Which of 9 crystals of space group Cmmm reaches a maximum zone-centre phonon frequency without LO shift of 891.9 cm⁻¹ within 9.0 cm⁻¹? I address this with rigid-ion Morse calculations in LAMMPS 22 Jul 2025, one candidate after another. The mean atomic mass is already known for every candidate and is listed below.

| candidate | mean atomic mass (u) |
|---|---|
| Zr2TiSiO8 | 32 |
| Ba2SrTi3O9 | 43 |
| TiGeO4 | 31 |
| TiSnO4 | 38 |
| TiSiGe2O8 | 29 |
| Ba2CaTi3O9 | 40 |
| TiSiO4 | 23 |
| TiSi2SnO8 | 29 |
| Si2GeSnO8 | 31 |

In earlier results for crystals of space group Cmmm, candidates with a higher mean atomic mass mostly showed a lower maximum zone-centre phonon frequency without LO shift. I choose the next candidate accordingly. I start with TiSi2SnO8, whose maximum zone-centre phonon frequency without LO shift comes out as 948.8 cm⁻¹. Since the value is too high, the next candidate should have a higher mean atomic mass. I take Zr2TiSiO8 (32 u), which yields 946.5 cm⁻¹. The value lies above the target, so I select TiSnO4, with a higher mean atomic mass of 38 u. I find 871.0 cm⁻¹. For a target of 891.9 cm⁻¹, the results so far narrow the expected mean atomic mass to the interval from 32 u to 38 u. None of the untried candidates lies within this interval, and the search therefore ends without a hit. The best result, obtained for TiSnO4, was 871.0 cm⁻¹.